Aim: find which of 13 crystals that contain niobium reaches an elastic constant C44 of 173 GPa, give or take 7 GPa. Method PET-MAD-S 1.6, program UPET, one crystal at a time. From earlier calculations I already have the formation energy of each candidate:

```
candidate,structure,formation energy (eV/atom)
TiNbCN,P4/mmm,-1.27
TaNb6P7,R-3m,-0.66
NbGaBr6,R-3,-1.02
NbSiGe2Sn2C2,P3m1,0.50
Ta4NbN5,P-6m2,-1.35
Zr2Nb2CN,P4mm,-0.73
Ta5NbN6,P-62m,-1.31
Zr3NbB8,P6/mmm,-1.01
Hf2NbMo2C5,I4/mmm,-0.54
Nb4AlSiN2,P-6m2,-0.81
NbMo2,I4/mmm,-0.08
HfNb3N4,P-6m2,-1.49
Ta2NbRu4W,P4mm,-0.19
```

My choice follows earlier results for crystals that contain niobium, in which a higher formation energy mostly came with a lower elastic constant C44.

For Nb4AlSiN2, the first candidate, the elastic constant C44 is 147 GPa. Too low, so next a crystal with a lower formation energy: NbGaBr6, at −1.02 eV/atom. It gives 7 GPa. Against the rule of thumb, NbGaBr6 takes me further from the target. The formation energy alone does not decide it, and I go on. Since the value is too low, I pick HfNb3N4, whose formation energy is lower at −1.49 eV/atom. Result: 170 GPa. It matches 173 GPa within the tolerance, so this is the crystal I wanted.